Which of 10 crystals of space group I-4m2 has a formation energy of -3.287 eV/atom, within 0.070 eV/atom? The formation energy is calculated with WC in SIESTA, one candidate at a time.

Earlier calculations give the mean nearest-neighbour distance for each candidate. The values are listed below.

\begin{tabular}{lr}
\hline
candidate & mean nearest-neighbour distance (Å) \\
\hline
MgZn2Se3 & 2.489 \\
MgZn2O3 & 1.976 \\
GaGeBiSe4 & 2.725 \\
GeSb2Te4 & 2.977 \\
Ga5AsP4 & 2.383 \\
MgZn2S3 & 2.364 \\
GaGeBiS4 & 2.585 \\
BaGaCuP2 & 2.613 \\
Cd5Se4S & 2.620 \\
ZrHfSi2O8 & 1.717 \\
\hline
\end{tabular}

Among crystals of space group I-4m2, those with a larger mean nearest-neighbour distance mostly have a higher formation energy. We use this trend to choose the next candidate.

1. Cd5Se4S is calculated first and gives -0.583 eV/atom.
2. Since the result is too high, the next choice is ZrHfSi2O8, with a smaller mean nearest-neighbour distance of 1.717 Å. The calculation gives -3.333 eV/atom.

This crystal is the one we were looking for. The search ends after two runs.